I searched for the biaxial strain in the (001) plane that gives Cu5AuSn4Bi2 (Cm) a density of 9.816 g/cm³, accepting a deviation of 0.010 g/cm³. All runs used PET-OMAD-S with UPET. The available settings are limited to -2.25, -1.5, -0.75 and 0 %, so the answer has to be taken from among these.

At -1.5 %, the calculation gives 9.983 g/cm³.

At this point the result is too high. It is known that stretching a crystal usually lowers its density, so the search moves to 0 %. This gives 9.821 g/cm³. This lies within the tolerance, so the search ends here.